Progress report: biaxial strain in the (010) plane and the volume per atom of TaVO5 (Pmn2_1)

For TaVO5 (Pmn2_1), I want to know at which biaxial strain in the (010) plane the volume per atom equals 12.99 Å³ to within 0.02 Å³. I run the unnamed code with r2SCAN+D3(BJ) at a series of settings to find out. I can only run calculations at the following settings: -0.8, 0, +0.8 and +1.6 %.

My first calculation was at 0 %. The result is 12.86 Å³.
The value so far was too low. Since stretching a crystal usually gives it more volume, I moved to +0.8 %, on the side this points to, and obtained 12.98 Å³.
This is within the tolerance, so I stopped the search after two runs.